A search among crystals that contain rubidium for a given maximum zone-centre phonon frequency without LO shift

The study searches 12 crystals that contain rubidium for one with a maximum zone-centre phonon frequency without LO shift of 131.02 cm⁻¹, within 30.00 cm⁻¹. We compute the maximum zone-centre phonon frequency without LO shift for one candidate after another, using r2SCAN in the unnamed plane-wave code.

The following table collects the volume per atom of the candidates, taken from earlier calculations.

```
candidate          structure  volume per atom (Å³)
CsRbPb2Cl6            Pmn2_1                 32.56
RbNbO3                  P4mm                 16.21
RbZn4As3              P4/mmm                 22.42
RbCaF3      cubic perovskite                 17.62
RbAgSe          half-Heusler                 31.31
Rb2CuAuO2               C2/m                 25.49
Rb2SnCl6               Fm-3m                 29.30
RbBiF6                   R-3                 16.73
RbPbI3      cubic perovskite                 50.84
Rb2TaNbO6             P4/mmm                 13.15
CsRbPb2I6             Pmn2_1                 45.42
RbCuSe          half-Heusler                 29.12
```

The choice follows a trend in earlier results for crystals that contain rubidium: a larger volume per atom usually comes with a lower maximum zone-centre phonon frequency without LO shift.

1. RbPbI3 comes first and gives 68.45 cm⁻¹.
2. The value falls short, so we move to CsRbPb2I6, with a smaller volume per atom of 45.42 Å³. It returns 116.96 cm⁻¹.

That matches the target of 131.02 cm⁻¹, and the search stops after two runs.